The aim is to identify, among 15 crystals of space group P3m1 that contain selenium, one with a lattice thermal conductivity at 300 K of 4.8 W/(m K) within 0.4 W/(m K). The candidates are calculated one after the other with r2SCAN in the unnamed code. The mean atomic mass of each candidate is already known and is listed in the table below.

| candidate | mean atomic mass (u) |
|---|---|
| Zn2CdSe3 | 80 |
| MgCd3Te2Se2 | 97 |
| Mg3Zn3Se2S4 | 46 |
| MgZn3SeS3 | 49 |
| Cd6Te3Se2S | 104 |
| Zn3Cd3Se2S4 | 68 |
| Cd3Se2S | 88 |
| Cd2HgSe3 | 110 |
| BeCd5Te4Se2 | 103 |
| Zn3CdSe2S2 | 66 |
| Zn5HgSe2S4 | 68 |
| Cd3HgTe2Se2 | 119 |
| InCuSe2 | 84 |
| ZnCd5Se6 | 92 |
| Zn3CdSeS3 | 60 |

Earlier results for crystals of space group P3m1 that contain selenium show that those with a higher mean atomic mass mostly have a lower lattice thermal conductivity at 300 K. This is used to guide the choice of candidates. A value of 10.2 W/(m K) results for Zn3CdSeS3, the first candidate. This result is too high, so a crystal with a higher mean atomic mass is taken next: ZnCd5Se6, with a mean atomic mass of 92 u. It gives 4.7 W/(m K). The result lies within the tolerance of the target, so this is the crystal that was looked for, and the search is concluded after two runs.